The aim of this search is to identify, among 10 films with (010) faces that contain sulfur, one whose minimum direct gap equals 1.115 eV to within 0.060 eV. Each candidate was calculated individually with GPAW at the PBE level.

For reference, the values of mean nearest-neighbour distance obtained in earlier calculations are summarised below for all candidates.

```
candidate       crystal structure                    film  mean nearest-neighbour distance (Å)
SnS(010)                     Pnma                   4.0 Å                                2.557
Li4SiGeS6(010)                 Cm                  11.8 Å                                2.245
TaTlS3(010)                  Pnma                   3.5 Å                                2.408
Zn2BeTeS2(010)               Imm2                   3.9 Å                                2.233
HfTiS4(010)                    Pc                  17.9 Å                                2.417
BaS2(010)                    C2/c                   7.2 Å                                2.453
Ag2GeS3(010)               Cmc2_1                   3.5 Å                                2.272
Ga4Se5S(010)                    –  12 Å, S at the surface                                2.367
Ge5Te3SeS(010)                 Cm                   8.2 Å                                2.630
Li2ScBiS4(010)               C2/m                   3.8 Å                                2.407
```

Among films with (010) faces that contain sulfur, a larger mean nearest-neighbour distance has in earlier results mostly gone with a smaller minimum direct gap. The selection of candidates was guided accordingly.

The first candidate is HfTiS4(010), for which the minimum direct gap comes out at 0.488 eV. This is too low, so a crystal with a smaller mean nearest-neighbour distance was chosen next: Ag2GeS3(010), with a mean nearest-neighbour distance of 2.272 Å. It gives 1.443 eV. Joining the last two points by a straight line suggests a mean nearest-neighbour distance of roughly 2.322 Å. We therefore calculated Ga4Se5S(010) (2.367 Å), the closest of those left, obtaining 1.295 eV. The value lies above the target. The next candidate, TaTlS3(010), has a larger mean nearest-neighbour distance of 2.408 Å and yields 1.265 eV. Although the rule guiding the search, combined with the results of four runs, indicates that the desired crystal should have a mean nearest-neighbour distance of between 2.408 Å and 2.417 Å, none of the candidates still to be tried lies in that range, and the search therefore ends here. The value closest to the target of 1.115 eV was 1.265 eV, for TaTlS3(010).